Search among crystals that contain phosphorus for a specified density of states near the Fermi level

This memo reports a search among 8 crystals that contain phosphorus for one with a density of states near the Fermi level of 0.04 states/eV per atom, to within 0.01 states/eV per atom. Candidates are calculated one after another with r2SCAN+D4 using VASP 6.6.1. Structures used here had been relaxed beforehand with r2SCAN.

The mean atomic mass of every candidate is already known and is listed below.

| candidate | structure | mean atomic mass (u) |
|---|---|---|
| CaCuP | P6_3/mmc | 45 |
| Ga2InBi2P | I-4m2 | 117 |
| Na2Mg3P2S | P4/mmm | 27 |
| Au3PS4 | I-42m | 94 |
| InB2SbP2 | P3m1 | 53 |
| Zn6AsP3 | R-3m | 56 |
| Mg3Cu2P2S | P4/mmm | 37 |
| Mg3Ag2P2S | P4/mmm | 48 |

For crystals that contain phosphorus, earlier results link a higher mean atomic mass to a lower density of states near the Fermi level in most cases. The choice of candidates follows that trend.

The first candidate is CaCuP, and its density of states near the Fermi level comes out as 0.10 states/eV per atom. Too high. Moving to a higher mean atomic mass, the next candidate is InB2SbP2 (53 u), which gives 0.10 states/eV per atom. Next, Zn6AsP3, picked for its higher mean atomic mass of 56 u because the last value was too high. It returns 0.10 states/eV per atom. The value is above target. A higher mean atomic mass should help, so Au3PS4 (mean atomic mass 94 u) was run next and gives 0.04 states/eV per atom. This is the crystal the search was looking for, so it ends here.